On the biaxial strain in the (0001) plane required for a target minimum direct gap in Na3Sb (P6_3/mmc)

The question addressed here is at which biaxial strain in the (0001) plane the minimum direct gap of Na3Sb (P6_3/mmc) equals 0.422 eV to within 0.005 eV. Calculations with PBE+D3(BJ) in CP2K are used to answer it. Geometries were taken from a prior relaxation with r2SCAN. The available runs are restricted to the settings -2, -1, 0, +1 and +2 %.

At -2 %, the first run yields 0.529 eV.

Because the initial run was made at the extreme setting and its value was too high, the search could continue in one direction only. At -1 % the value is 0.502 eV.

Drawing a straight line through the two most recent results gives about +2.0 % for the target. The run at +2 %, the nearest available setting, gives 0.420 eV.

The result agrees with the target of 0.422 eV within the tolerance, so no further run is needed.